Calculations with PBEsol in GPAW 26.7.0 were used to determine the strain along [100] under uniaxial stress at which GeSn (Pmma) attains a mean nearest-neighbour distance of 2.587 Å, within 0.001 Å. Within this study, runs can be made at -1.6, -0.8, 0, +0.8 and +1.6 % and at no other setting.

At 0 %, the initial calculation yields 2.591 Å. At this stage the result was too high. It is known that stretching a crystal usually moves its atoms apart, so -1.6 % was chosen next, giving 2.583 Å. A straight line through the last two runs reaches the target at about -0.80 %. The nearest available setting, -0.8 %, gives 2.587 Å. No further settings were tried, as this value falls within the tolerance. The search thus required three runs.